Among 10 crystals of three elements, we looked for one with an elastic constant C33 of 359 GPa, within 10 GPa. The elastic constant C33 was calculated with PBEsol in VASP, candidate by candidate. Earlier work had computed the mean nearest-neighbour distance for all candidates. The values follow.

```
candidate  structure  mean nearest-neighbour distance (Å)
HfNbB2          R-3m                                 2.32
InAlN2        P4/mmm                                 2.20
MoSiGe        P4/nmm                                 2.60
Al2TeC           R3m                                 2.14
TiMoN           P3m1                                 2.07
NaFeAs        P4/nmm                                 2.53
CaLiAs         P-6m2                                 2.69
Al3InN4       P4/mmm                                 2.00
K3BrCl2       I4/mmm                                 3.13
Cd5TeS4          R3m                                 2.55
```

The choice followed earlier results for crystals of three elements. In these, the elastic constant C33 was mostly lower where the mean nearest-neighbour distance was larger.

The search began with Al2TeC, which gave 120 GPa. Too low. The next candidate needed a smaller mean nearest-neighbour distance. Al3InN4 had 2.00 Å and gave 360 GPa. This was the crystal we were looking for. The search stopped.